For SiC (P6_3mc), we look for the pressure that gives a lattice parameter c of 10.02 Å within 0.01 Å. The lattice parameter c is calculated with PBEsol, using VASP. Only the following settings can be used in a run: 0, 4, 8 and 12 GPa.

The first setting tried is 0 GPa, which gives 10.08 Å.

At this point the result is too high. It is known that pressure usually shortens the lattice parameters. Applying this, the next setting is 4 GPa, and the run gives 10.02 Å. This is within the tolerance, so the search ends.